The aim is to find the strain along [0001] under uniaxial stress at which BaNb3O6 (R3m) has a uniaxial stress of -1.9 GPa, within 0.4 GPa. Each run is a PBEsol calculation in the unnamed plane-wave code. Calculations are limited to -1, -0.5, +0.5 and +1 %.

At +0.5 %, the result is 1.8 GPa.
The current value is too high. Since more stretching needs more tensile stress, the next run uses -1 %, which gives -4.0 GPa.
A straight line through the last two runs reaches the target at about -0.46 %. The nearest available setting is -0.5 %, which gives -1.9 GPa.
This is within the tolerance, and the search ends after three runs.

The following table gives all runs in the order in which they were carried out.

```
strain (%)	uniaxial stress (GPa)
0.5	1.8
-1	-4.0
-0.5	-1.9
```